# A search over share of Si replaced by Sn for a chosen mean nearest-neighbour distance of SiGe (zinc blende)

To find the share of Si replaced by Sn at which SiGe (zinc blende) had a mean nearest-neighbour distance of 2.407 Å, within 0.010 Å, a series of PET-MAD-S 1.6 calculations was run in UPET. Runs were possible at 0, 25, 50, 75 and 100 % and at no intermediate or further settings.

A first run was made at 75 % and gave 2.523 Å.
The value was too high. Since one run alone did not show which way to go, a second run followed at 100 %, giving 2.663 Å.
A straight line through the last two runs reached the target at about 54 %. The nearest available setting was 50 %, which gave 2.487 Å.
Drawing a straight line through the last two results placed the target near 27 %. The closest setting available was 25 %, and it gave 2.449 Å.
The last step had gone the right way but not far enough, so the next run was made further on, at 0 %. It gave 2.405 Å.
That value was close enough to 2.407 Å, and no further runs were made. In total the search took five runs.
An interpolation between the runs placed exactly 2.407 Å at about 1.1 %.